The task is to find the biaxial strain in the (100) plane at which Zn6Ni5Au (Pmmm) has a volume per atom of 12.765 Å³, within 0.007 Å³. The runs use PBE in the unnamed code. Only the following settings are available: 0, +1, +2 and +3 %.

First run: +2 %, giving 12.877 Å³. Because stretching a crystal usually gives it more volume and the current value is too high, the next setting to try is 0 %. This yields 12.761 Å³. That meets the tolerance, and the search stops after two runs.